Which biaxial strain in the (110) plane gives Ga2CdSe4 (I-4) a volume per atom of 25.3 Å³, within 0.1 Å³? Calculations with SevenNet-l3i5+D3(BJ), carried out in SevenNet 0.13.0, settle this. Calculations are available only at -1, 0, +1 and +2 %.

The initial run is made at 0 % and gives 25.6 Å³. Because stretching a crystal usually gives it more volume, the search can respond to a value that is too high in a definite way. It continues with -1 %. That run gives 25.3 Å³. The target of 25.3 Å³ is thus met within the tolerance. The search ends after two runs.